The biaxial strain in the (11-20) plane at which the strain normal to the plane of Os4Si3Ge (R3) reaches 2.030 %, within 0.300 %, was sought by calculations at the PBEsol level with GPAW. Only the settings -3, -1.5, +1.5 and +3 % can be used for the runs.

Initially, +1.5 % was used, and −1.061 % was obtained.

A value that is too low has been obtained up to this point. Since a crystal that is stretched in a plane usually gets thinner across it, the setting −1.5 % is selected next, and the result is 1.183 %.

According to a straight line through the last two runs, the target lies at about −2.6 %. The closest setting available, −3 %, gave 2.523 %.

No setting reaches the target within the tolerance. The target of 2.030 % lies between the results for the neighbouring settings −3 % and −1.5 %, but neither result is close enough. The closest is obtained with −3 %, at 2.523 %. A straight line between the two results reaches the target at about −2.4 %.